Ti2ZnSi (Pmmm): setting density by share of Ti replaced by Ta

Goal: find the share of Ti replaced by Ta at which the density of Ti2ZnSi (Pmmm) reaches 7.061 g/cm³, within 0.300 g/cm³. Calculations with PBEsol in GPAW. We can compute at 0, 25, 50, 75 and 100 %, and at no setting in between.

The first calculation, at 100 %, returns 12.316 g/cm³.

Starting at an end of the range gave a value that was too high. That leaves settings on one side only. The next run uses 50 % and gives 9.023 g/cm³.

Drawing a line through the last two results gives about 20 %. At 25 % the result is 7.268 g/cm³.

Close enough to the target of 7.061 g/cm³. Search finished.